At which biaxial strain in the (010) plane does Al3Ga2InN6 (Cm) reach a volume per atom of 11.83 Å³, to within 0.04 Å³? This is settled by PET-OMat-S calculations run in UPET. Available settings for the runs: -2.4, -1.2, 0, +1.2 and +2.4 %, and no others.

Starting point -2.4 % yields 11.46 Å³. Because stretching a crystal usually gives it more volume, a value that is too low means stepping toward -1.2 %. Result: 11.63 Å³. The target should fall at about +0.2 %, going by a straight line through the last two runs. 0 % is the nearest available choice and gives 11.83 Å³. That is within tolerance, so the search stops here.